Calculations with PBEsol in Quantum ESPRESSO are used to find the pressure at which the shear modulus of HfB2 (P6/mmm) comes to 267.17 GPa, within 1.00 GPa. The runs are limited to 0, 2.5, 5 and 10 GPa, and no other settings can be calculated.

A first run was made at 0 GPa, giving 254.70 GPa. The first run was made at an end of the available range, and the value obtained was too low. Only settings on one side therefore remain, and 2.5 GPa is used next. A value of 260.84 GPa is obtained. Drawing a straight line through the last two results gives about 5.1 GPa for the target. At 5 GPa, the nearest setting available, 266.89 GPa was found. The tolerance is met, so the search is ended here.